For BiSbSeO2 (Cmmm), the aim is to find the biaxial strain in the (001) plane at which the density comes to 8.488 g/cm³ within 0.010 g/cm³. Calculations with r2SCAN, carried out in VASP 6.6.1, settle the matter. The calculations, however, can be carried out only at the settings -2.25, -1.5, -0.75 and 0 %, and the answer must therefore be sought among these values.

A first calculation at 0 % yields 8.213 g/cm³. It is known that stretching a crystal usually lowers its density. With the current value too low, this fixes the side on which the search must continue, and the run with -0.75 % returned 8.306 g/cm³. Taking the last two results as lying on a straight line gives an estimate of about -2.22 % for the target. The closest setting available is -2.25 %, where the calculation gives 8.495 g/cm³. This meets the target 8.488 g/cm³ within the tolerance, which concludes the search after three runs.